## Strain along [0001] under uniaxial stress as a means of adjusting the density of GaAgO2 (R-3m)

We sought the strain along [0001] under uniaxial stress at which the density of GaAgO2 (R-3m) reaches 7.186 g/cm³, within 0.005 g/cm³, using WC calculations in SIESTA. The calculations are limited to -0.8, 0, +0.8 and +1.6 %.

A first calculation at +1.6 % yielded 7.120 g/cm³. So far the result is too low. It is known that stretching a crystal usually lowers its density. The search therefore moves to +0.8 %. There the value is 7.152 g/cm³. A linear estimate from the last two runs places the target near -0.05 %. We used the nearest available setting, 0 %, and obtained 7.184 g/cm³. This meets the tolerance. In total, the search required three runs.

The runs described in this section are listed below in the order of execution.

```
strain (%)  density (g/cm³)
1.6                   7.120
0.8                   7.152
0                     7.184
```